Using the strain along [1-100] under uniaxial stress to reach a target transverse strain for MoS2 (P6_3/mmc)

Using PBE+D3(BJ) in GPAW, we will search for the strain along [1-100] under uniaxial stress at which the transverse strain of MoS2 (P6_3/mmc) comes to 0.19 %, allowing a deviation of 0.04 %. Before you choose, check which settings are available. The calculations exist only for -2, -1, +1 and +2 %.

Our first try is at +1 %, and it gives −0.18 %.

So far the value is too low. Since a crystal that is stretched in one direction usually shrinks across it, the next setting should lie on the side this points to, so we try −1 %. It gives 0.18 %.

Here the result matches the target of 0.19 % within the tolerance, and the search ends.